Which of 14 crystals of four elements has a band gap of 3.42 eV, within 0.10 eV? To find out, the band gap is calculated with WC in Quantum ESPRESSO 7.5, one candidate at a time. The structures themselves were not optimized in this step but had already been relaxed with PBE+D3(BJ).

The following table gives the known mean atomic mass for every candidate.

```
candidate           mean atomic mass (u)
TiWSe3S (P3m1)                     83.45
Mo3SnSe4S4 (Pmm2)                  70.89
HfTiN2Cl2 (Pmm2)                   54.21
ZrWSe3S (P3m1)                     90.67
GaSbTe2S (R3m)                     95.75
ScSbTe2S (R3m)                     90.80
WMoSe3S (P3m1)                     91.46
TiSnN2Cl2 (Pmm2)                   44.25
TaMoSe2S2 (P3m1)                   83.16
K2CaH2Br2 (P4/mmm)                 40.01
ZrTiN2Cl2 (Pmm2)                   39.67
HfTaSe2S2 (P3m1)                   96.92
K2CaH2Cl2 (P4/mmm)                 27.31
BiSbTe2S (R3m)                    123.60
```

The choice is guided by a trend seen in earlier results for crystals of four elements: those with a higher mean atomic mass mostly have a smaller band gap.

The first candidate is HfTaSe2S2, and its band gap comes out at 0.00 eV. The value lies below the target. A lower mean atomic mass is needed, and K2CaH2Cl2, with 27.31 u, gives 3.36 eV. That falls inside the tolerance, so this is the crystal the search set out to find.